This section looks for a crystal among 13 crystals of space group Pm-3m whose Debye temperature is 444.34 K, within 20.00 K. Candidates are calculated one after another with r2SCAN in VASP.

Listed below is the mean nearest-neighbour distance of the candidates, as found in earlier calculations.

```
candidate	mean nearest-neighbour distance (Å)
YB6	1.82
Y3TlP4	2.85
BaB6	1.95
HfV3C4	2.15
Mg3GaN	2.30
Y3GaP4	2.81
Y3InP4	2.83
Ti3AlC	2.26
Ti4C3N	2.15
Sr3PbO	2.80
CdSn3S4	2.86
Sc3PbC	2.47
Pt4SeS3	2.54
```

Earlier results for crystals of space group Pm-3m show that those with a larger mean nearest-neighbour distance mostly have a lower Debye temperature. This guides the choice of candidates. A first calculation for Sr3PbO yields a Debye temperature of 278.90 K. The result falls short of the target. Moving to a smaller mean nearest-neighbour distance, the next candidate is Pt4SeS3 (2.54 Å), which gives 240.51 K. This does not fit the rule of thumb: the result for Pt4SeS3 is further from the target, showing that mean nearest-neighbour distance alone does not settle it. The search continues. Since the value is below the target, a candidate with a smaller mean nearest-neighbour distance is chosen: Ti3AlC, at 2.26 Å. Its result is 682.39 K. Following a straight line through the previous two results, a mean nearest-neighbour distance of about 2.41 Å should hit the target. The candidate nearest to that is Sc3PbC (2.47 Å), giving 448.28 K. The target of 444.34 K is met by Sc3PbC, at 448.28 K, and the search ends after four runs.